Which of 12 crystals of three elements has a maximum zone-centre phonon frequency without LO shift of 262.93 cm⁻¹, within 20.00 cm⁻¹? Candidates are calculated one at a time with PBEsol using VASP.

The following values of the volume per atom were calculated earlier. There is one per candidate.

| candidate | volume per atom (Å³) |
|---|---|
| HfNbC (R3m) | 14.805 |
| CaAuAs (half-Heusler) | 22.755 |
| Mg2AsCl (R3m) | 25.945 |
| LaNi3B2 (P6/mmm) | 11.488 |
| CdCuSb (half-Heusler) | 20.526 |
| Cs2PtBr6 (Fm-3m) | 33.259 |
| Hf2AlN (P6_3/mmc) | 15.373 |
| ZrCu2Si2 (I4/mmm) | 14.070 |
| Ga2BiP (I-42d) | 25.069 |
| Hg3SeS2 (Imm2) | 26.639 |
| Rb2PdBr6 (Fm-3m) | 30.506 |
| LiAu3O2 (R-3m) | 15.818 |

Among crystals of three elements, a larger volume per atom usually goes with a lower maximum zone-centre phonon frequency without LO shift. The search uses this to pick the next candidate.

For Mg2AsCl, the first candidate, the maximum zone-centre phonon frequency without LO shift is 324.06 cm⁻¹. The value is too high. The next crystal, Hg3SeS2, has a larger volume per atom of 26.639 Å³. The result is 272.58 cm⁻¹. This crystal is the one that was searched for.